Matching a set density of states near the Fermi level for Si3Ge2 (Cm) by varying the share of Ge replaced by C

To find the share of Ge replaced by C giving Si3Ge2 (Cm) a density of states near the Fermi level of 0.082 states/eV per atom (tolerance 0.008 states/eV per atom), a series of AM05 calculations was carried out in VASP. The crystal structures were relaxed beforehand with PBEsol. The settings open to calculation are limited to 25, 50, 75 and 100 %.

The initial calculation, at 25 %, returns 0.051 states/eV per atom. A value below the target from the first run, taken at an end of the range, leaves only one direction open. Next in that direction is 75 %, with a result of 0.127 states/eV per atom.

A linear estimate from the last two runs puts the target at roughly 45 %. The closest setting available is 50 %, and it gives 0.086 states/eV per atom. This meets the target within the tolerance, so the search is complete after three runs.